**Finding the biaxial strain in the (001) plane that gives Si3Ge3N8 (Pm) a chosen band gap**

At what biaxial strain in the (001) plane does the band gap of Si3Ge3N8 (Pm) reach 3.070 eV, within 0.010 eV? Calculations with PBE in GPAW 26.7.0 answer this. For this search, the available settings are -0.5, 0, +0.5 and +1 %. Values in between cannot be calculated.

The search begins at 0 %, with a result of 3.110 eV. Above target. To learn which way to move, a second run is made at -0.5 %. It gives 3.170 eV. Next comes a linear estimate. The last two runs point to about +0.33 %. At +0.5 %, the closest setting, the result is 3.041 eV. The search ends without a match. Settings 0 % and +0.5 % are neighbours, and 3.070 eV falls between their results. Both miss the tolerance. Of the two, +0.5 % comes closest at 3.041 eV. Linear interpolation puts the target near +0.29 %.